We search for the biaxial strain in the (0001) plane at which the mean nearest-neighbour distance of AlBiSb2Te6 (R3m) reaches 2.9940 Å within 0.0010 Å, computing each run with rev-vdW-DF2 in VASP. We restrict the calculations to the settings 0, +0.8, +1.6 and +2.4 %, since the setup admits no others.

We begin with a run at +1.6 %. It gives 3.0105 Å. So far the value is too high. We know that stretching a crystal usually moves its atoms apart. The next run therefore uses 0 % and returns 2.9943 Å. This is close enough to the target of 2.9940 Å, and the protocol ends after two runs.